Sought: the pressure that gives ZrPtSe4 (P2/m) a lattice parameter c of 6.03 Å ± 0.01 Å. Method: rev-vdW-DF2. Program: VASP. Calculations are available only at 0, 0.5, 1, 1.5 and 2 GPa.

The search begins at 0 GPa with a result of 6.10 Å. It is known that pressure usually shortens the lattice parameters. As the value so far is too high, the search continued with 0.5 GPa. The result was 6.08 Å. Since the change was in the right sense but too small, 1 GPa is tried next, giving 6.06 Å. A further step in the same direction, to 2 GPa, gives 6.01 Å. By a linear estimate from the two latest runs, the target lies at about 1.60 GPa. The run is made at 1.5 GPa, the nearest possible setting, and gives 6.03 Å. This meets the target within the tolerance. No further runs were made.